MgZnF4 (Cmmm): search over strain along [010] under uniaxial stress for a target transverse strain

I am searching for the strain along [010] under uniaxial stress that brings the transverse strain of MgZnF4 (Cmmm) to 0.25 %, within 0.03 %. Each run is a PET-MAD-S 1.6 calculation in UPET. For this, I am restricted to runs at -1.6, -0.8, +0.8 and +1.6 %.

Starting at -0.8 %, I get 0.15 %. So far the result is too low. I know that a crystal that is stretched in one direction usually shrinks across it, so the next setting to try was -1.6 %. It gave 0.31 %. No setting hits the target. -1.6 % and -0.8 % are neighbours, and 0.25 % lies between their results, but neither is within tolerance. The closest is -1.6 % with 0.31 %. A straight line between the two reaches 0.25 % at about -1.30 %.